**Screening crystals that contain scandium for a given minimum direct gap**

Using rev-vdW-DF2 in VASP, calculate the minimum direct gap of 10 crystals that contain scandium one by one until one comes to 1.28 eV within 0.10 eV.

From previous calculations, the mean nearest-neighbour distance of each candidate is as follows.

```
candidate            structure  mean nearest-neighbour distance (Å)
ScN                   P6_3/mmc                               2.1424
ScSnBiTe4                  R3m                               3.0127
ScGe2SbTe5                P3m1                               2.9319
ScNiSb            half-Heusler                               2.6329
ScGe2SbSe5                P3m1                               2.7446
ScTaO4                   P-4m2                               2.0224
ScGa2BN4                  P3m1                               1.8102
KScO2                     R-3m                               2.2924
LaScO3        cubic perovskite                               2.1934
Sc2Sb2Te3Se3                Pm                               2.7709
```

In earlier results for crystals that contain scandium, a smaller minimum direct gap was mostly found together with a larger mean nearest-neighbour distance. This steers the choice. Started with ScSnBiTe4. Its minimum direct gap comes out at 0.69 eV. Since the last result is too low, tried Sc2Sb2Te3Se3 (a smaller mean nearest-neighbour distance, 2.7709 Å) and got 0.47 eV. The result for Sc2Sb2Te3Se3 runs counter to the rule and away from the target, which shows the mean nearest-neighbour distance is not all that matters. The search goes on. Result below target. Next candidate ScNiSb, whose mean nearest-neighbour distance of 2.6329 Å is smaller. It gives 1.25 eV. This is the crystal sought (target 1.28 eV). Search stopped after three runs.